Adjustment of the maximum atomic spin moment of Fe3NiB2 (Fmm2) by variation of the share of Fe replaced by Co

The maximum atomic spin moment of Fe3NiB2 (Fmm2) is to be brought to 1.97 μB, within 0.02 μB, by choice of the share of Fe replaced by Co. Runs at several settings are calculated with PBEsol in VASP 6.6.1. Runs may be carried out at 0, 33.3, 66.7 and 100 %, and at no other settings.

A starting run at 100 % yields 0.73 μB. Too low a value was returned by the first run, made at an extreme setting. This left settings on a single side, of which 66.7 % was taken next. It gave 1.86 μB. The last step went the right way but not far enough, so 0 % is tried next. It gives 1.97 μB. This result is accepted, as it falls within the tolerance of the target. The search required three runs.